Target: an effective hole mass of 2.1 mₑ, within 0.1 mₑ. Candidates: 13 crystals of three elements. Method: PW91 in SIESTA, one candidate per run. For each candidate, the minimum direct gap from earlier calculations is as follows:

```
candidate         minimum direct gap (eV)
Cd4Te3Se (Cm)                        0.45
ScInO3 (R3c)                         2.53
LiBiTe2 (R-3m)                       1.08
Cd7SeS6 (R3m)                        0.75
ScGaP2 (P3m1)                        1.36
KAgCl2 (P-3m1)                       2.84
AlInO3 (R-3c)                        1.87
ZrHfO4 (Cmmm)                        3.48
Sc5Al2N7 (I-4m2)                     2.13
LaScO3 (I4/mcm)                      3.31
CaGa2Se4 (I-4)                       2.27
Zn4HgS5 (R3m)                        0.92
Na3BrCl2 (P-6m2)                     3.99
```

The choice draws on earlier results for crystals of three elements: there, a larger minimum direct gap usually comes with a larger effective hole mass.

For Sc5Al2N7, the first candidate, the effective hole mass comes out as 5.8 mₑ. A smaller minimum direct gap should lower the result, so Cd4Te3Se (0.45 eV) follows and gives 0.2 mₑ. Linear estimate: a minimum direct gap of about 1.02 eV. Nearest remaining candidate: LiBiTe2, at 1.08 eV, giving 0.8 mₑ. Below the target. Next is AlInO3, whose minimum direct gap is larger at 1.87 eV, giving 2.1 mₑ. This crystal is the one sought, and the search ends.